Using G0W0@PBE in VASP 6.6.1, we search for the biaxial strain in the (001) plane at which the minimum direct gap of ZnTe (zinc blende) lies within 0.01 eV of 2.04 eV. We start from structures that had already been relaxed with PBEsol. Only the settings 0, +0.75, +1.5 and +2.25 % are open to calculation, so the search proceeds over this list alone.

The first run, at 0 %, gives 2.27 eV. With the first setting taken from one end of the range, the value it gives is too high, and so the search can only continue in one direction. Moving on to +1.5 %, we obtain 2.11 eV. Drawing a straight line through the last two results, we expect the target near +2.16 %. We therefore run at +2.25 %, the closest setting available, and obtain 2.03 eV. The result is within the tolerance of the target, so we stop here, having made three runs.